This memo sets out a search among 11 films with (010) faces for a minimum direct gap of 1.26 eV within 0.10 eV, calculating one candidate at a time with r2SCAN in the unnamed plane-wave code.

Previous calculations provide the mean nearest-neighbour distance for each candidate, as follows.

```
candidate        crystal structure                     film  mean nearest-neighbour distance (Å)
SrCaZn4P4(010)                C2/m                    4.0 Å                                2.452
Ga3Sb2P(010)                  Imm2                   12.5 Å                                2.458
AlGa3As2P2(010)                 Cm                    9.8 Å                                2.366
HgP4(010)                   P2_1/c                   10.4 Å                                2.260
Al2SiGeO7(010)                  Cm                    7.8 Å                                1.713
AlGa3P2N2(010)                  Cm                    7.0 Å                                1.990
BaSe2(010)                    C2/c                    9.6 Å                                2.679
HfTiO4(010)                   P2/c                   11.2 Å                                1.885
YNbO4(010)                    C2/c                   10.9 Å                                1.929
In3BiS6(010)                P2_1/m                    5.8 Å                                2.448
AlGa2AsP2(010)                   –  12 Å, As at the surface                                2.356
```

Among films with (010) faces, a larger mean nearest-neighbour distance has generally gone with a smaller minimum direct gap in earlier results, and the search is steered accordingly.

The first candidate is Al2SiGeO7(010), with a minimum direct gap of 3.70 eV.

Since the value is too high, the search moves to a larger mean nearest-neighbour distance and takes AlGa2AsP2(010) (2.356 Å), which yields 2.00 eV.

The last two results, joined by a straight line, point to a mean nearest-neighbour distance of about 2.636 Å. BaSe2(010), with 2.679 Å, is the closest remaining candidate and gives 1.23 eV.

The result lies within tolerance of the target of 1.26 eV, so the search closes with this crystal.